Here's the question. At what share of Cd replaced by Hg does the mean nearest-neighbour distance of CdS (wurtzite) reach 2.537 Å, within 0.001 Å? We answer it with Stillinger-Weber calculations in LAMMPS 22 Jul 2025. The choices are 0, 25, 50, 75 and 100 %. Those are the only settings we can run.

Start with 25 %. It comes out at 2.527 Å. The value is too low. To see which way it moves, we need a second run. At 50 % it's 2.530 Å.

We're closer, but not there yet. Keep going, to 100 %. That gives 2.537 Å. That is close enough to 2.537 Å. The search is done after three runs.